### Protocol: finding a chosen volume per atom within a set of crystals that contain molybdenum

The volume per atom is to be calculated with PBEsol in VASP, one crystal at a time, until one of 16 crystals that contain molybdenum is found with a value of 12.7 Å³, within 0.2 Å³. As a guide, the mean atomic mass of each candidate, already known, is listed in the following table.

| candidate | structure | mean atomic mass (u) |
|---|---|---|
| Zr2TaMoB8 | Pmmm | 45 |
| CoNiMo2 | Pmmm | 77 |
| Zr2Ti2MoC5 | R3m | 43 |
| Mn2Mo | P6_3/mmc | 69 |
| Cr2MoCN2 | Amm2 | 40 |
| TaNbIr4Mo2Si4 | Pm | 112 |
| BaMoO3 | cubic perovskite | 56 |
| Al6MoO12 | R-3 | 24 |
| TaMo2CN2 | P-6m2 | 69 |
| HfMoSiC | R3m | 79 |
| AlCu2Mo | F-43m | 63 |
| VMo2S4 | C2/m | 53 |
| ZrTiWMoO8 | Pm | 46 |
| TaCo3Ru3Mo | P-4m2 | 95 |
| Co7Mo6 | R-3m | 76 |
| Mn3MoGe4 | R3 | 69 |

The choice of candidates is guided by a trend seen in earlier results for crystals that contain molybdenum: where the mean atomic mass is higher, the volume per atom is mostly larger as well.

1. The first run is for TaNbIr4Mo2Si4 and gives 14.3 Å³.
2. Since the value is too high, the next crystal should have a lower mean atomic mass. The choice is TaCo3Ru3Mo, at 95 u, and it yields 12.8 Å³.

This meets the target: TaCo3Ru3Mo gives 12.8 Å³. In all, two runs were needed.